Among 14 crystals that contain oxygen, the aim is to find one whose effective electron mass equals 0.22 mₑ to within 0.04 mₑ. Candidates are calculated one after another with PBEsol in the unnamed code. The table below lists the minimum direct gap of every candidate, taken from earlier calculations.

| candidate | minimum direct gap (eV) |
|---|---|
| GeO2 (rutile) | 1.6 |
| CaHf2PbO6 (P4/mmm) | 3.4 |
| Y2GaInO6 (P-6m2) | 2.6 |
| Cu4SeO (P-43m) | 1.1 |
| BiPO4 (Cmcm) | 4.1 |
| ZnGeO2 (R-3m) | 0.6 |
| SnSiO4 (Cmmm) | 2.1 |
| LaYTa2O8 (C2) | 4.1 |
| Sr2Ca2As2O (Imm2) | 1.1 |
| KBi4IO6 (P6/mmm) | 2.0 |
| SrMgO2 (P4/mmm) | 2.0 |
| BaInBO3F2 (P-62c) | 4.2 |
| AlGa2Ag3O6 (C2/m) | 1.1 |
| Ti3Pb2O8 (C2/m) | 1.7 |

The choice of candidates is guided by earlier results for crystals that contain oxygen, in which a larger minimum direct gap mostly coincides with a larger effective electron mass.

For BiPO4, the first candidate, the calculation gives 0.53 mₑ. This result is too high, so the next candidate has a smaller minimum direct gap: CaHf2PbO6, with 3.4 eV. It gives 0.62 mₑ. The result for CaHf2PbO6 moved away from the target, against the rule of thumb, so the minimum direct gap does not account for everything. The search continues. To bring the value down, the next candidate is KBi4IO6, with a smaller minimum direct gap of 2.0 eV. Its result is 0.33 mₑ. A straight line through the previous two results reaches the target at a minimum direct gap of about 1.5 eV. Calculating GeO2, the closest remaining candidate at 1.6 eV, gives 0.23 mₑ. The crystal therefore meets the requirement, and no further candidate is examined.